To see at which biaxial strain in the (001) plane BaSiO3 (Amm2) attains a minimum direct gap of 5.89 eV, within 0.03 eV, we run a sequence of calculations with PBE0@PBE in GPAW. The structures used here were not relaxed with the same method. They had been relaxed earlier with PBEsol. The calculations are limited to a fixed set of settings, namely -2, -1, 0, +1 and +2 %, and no values in between are available.

The first calculation is done at +2 %. It gives 5.72 eV. The first run used a setting at one end of the available range, and its value came out too low. Only settings on one side remain, so the next run uses 0 %. It gives 6.01 eV. A linear estimate from the last two runs puts the target at roughly +0.8 %. The nearest setting is +1 %, which gives 5.87 eV. That lies within the tolerance of the target, so the search ends here.